Goal: a minimum direct gap of 0.596 eV for ZnCd3Se4 (P3m1), within 0.004 eV, set by strain along [11-20] under uniaxial stress. All runs are PW91 calculations in VASP. Geometries come from an earlier relaxation with PBEsol. Permitted settings for the runs are 0, +1.5, +3 and +4.5 %. Intermediate values are not available.

At +3 %, the result is 0.620 eV. Above target, direction unknown. Next run at 0 %: 0.681 eV. A straight line through the last two runs reaches the target near +4.2 %. The nearest available setting, +4.5 %, gives 0.595 eV. That meets the target within the tolerance. The search stops here after three runs.